**Finding the share of Te replaced by S that gives BiSb3Te4Se2 (Cm) a chosen density**

Our target is a density of 6.0 g/cm³ for BiSb3Te4Se2 (Cm), with a tolerance of 0.1 g/cm³. The setting we vary is the share of Te replaced by S, and each run uses PBE+D4 in CP2K. The workflow can run calculations only at 0, 25, 50, 75 and 100 %.

A first run at 50 % yields 6.2 g/cm³. Since the result is too high and a single point says nothing about the direction, we add a run at 25 %, which gives 6.5 g/cm³.

The linear estimate from the last two runs is about 67 %, so the next run is at 75 %, the nearest available setting. It gives 6.0 g/cm³. This meets the target within the tolerance, and the search is complete after three runs.